In this exercise I search 12 lead-doped crystals for a substitution energy of 0.5 eV, within 0.1 eV, calculating one candidate at a time with PET-OMAD-S in UPET. From earlier calculations I already know the distance to the site's neighbours of every candidate:

```
candidate   crystal structure                      defect  mean distance to neighbours (Å)
PtSn2                fluorite  Pb-doped, cell of 24 atoms                             2.88
AlGaSbAs                  R3m  Pb-doped, cell of 28 atoms                             2.83
TiAl4Cu                I4/mmm  Pb-doped, cell of 24 atoms                             2.78
NaLiTa2O6                  R3  Pb-doped, cell of 40 atoms                             2.54
Pt                        fcc  Pb-doped, cell of 27 atoms                             2.81
TiTaAl4                  Amm2  Pb-doped, cell of 36 atoms                             2.90
GaInAs2                   R3m  Pb-doped, cell of 28 atoms                             2.77
CuInS2                  P-4m2  Pb-doped, cell of 32 atoms                             2.74
Hf2Ta2NbC5                R3m  Pb-doped, cell of 30 atoms                             2.36
AlGeP                    P3m1  Pb-doped, cell of 24 atoms                             2.61
In3Bi3S8                 R-3m  Pb-doped, cell of 28 atoms                             2.92
KGa3                     F222  Pb-doped, cell of 24 atoms                             2.91
```

Among lead-doped crystals, earlier results show that a larger distance to the site's neighbours mostly comes with a lower substitution energy. So I use the distance to the site's neighbours to decide which candidate to try.

1. The first candidate is Pb-doped Hf2Ta2NbC5, and its substitution energy comes out as 7.6 eV.
2. The result is above the target. I therefore choose Pb-doped In3Bi3S8, with a larger distance to the site's neighbours of 2.92 Å, and get -0.1 eV.
3. I draw a straight line through the last two points and read off a distance to the site's neighbours of about 2.88 Å. Among those left, Pb-doped PtSn2 (2.88 Å) is nearest, and I get 0.5 eV.

So this crystal is the one I wanted, and I stop here.